The aim is to find which of 11 crystals that contain caesium has a maximum zone-centre phonon frequency without LO shift of 120.8 cm⁻¹ within 20.0 cm⁻¹. Calculations with PET-OMat-S in UPET treat the candidates one after the other.

Earlier calculations provide the volume per atom of each candidate, listed in the following table.

```
candidate    structure  volume per atom (Å³)
CsRbICl           P4mm                  50.7
Cs6AsP           P-6m2                  49.9
CsRbCa2Cl6      P4/mmm                  32.3
Cs2Ba3Sr3          R3m                  67.2
CsCd4P3         P4/mmm                  27.1
CsTi2P2         I4/mmm                  27.1
Cs2ZrZn3F12       R-3m                  17.9
CsYZn8            C2/m                  24.8
Cs2SnI4Br2      I4/mmm                  46.1
CsBiP2Se6         P2_1                  32.2
CsNaSnN2         P-4m2                  22.6
```

The choice of candidates follows a trend seen in earlier results for crystals that contain caesium. In these, a larger volume per atom usually comes with a lower maximum zone-centre phonon frequency without LO shift. Our first calculation, for CsTi2P2, gives 382.4 cm⁻¹. A larger volume per atom should lower the result, so we calculate Cs6AsP, with 49.9 Å³, and find 113.6 cm⁻¹. This crystal fulfils the criterion, which concludes the search.